## Search over biaxial strain in the (0001) plane for the volume per atom of Mg3Sb2 (P-3m1)

The aim was a volume per atom of 25.4 Å³ for Mg3Sb2 (P-3m1), with a tolerance of 0.1 Å³, reached by varying the biaxial strain in the (0001) plane. All runs were done in SIESTA 5.4.2 at the PBEsol level. Runs were available for -2.25, -1.5, -0.75 and 0 %, and only for these.

Starting at 0 %, the calculation returned 26.2 Å³. -0.75 % was run next and gave 25.9 Å³. It lay on the side indicated by physics, since stretching a crystal usually gives it more volume and the value so far had been too high. Taking a straight line through the previous two runs, the target lay at about -2.00 %. -2.25 % was the nearest setting available and gave 25.4 Å³. At -2.25 % the value was 25.4 Å³, close enough to 25.4 Å³ to end the search.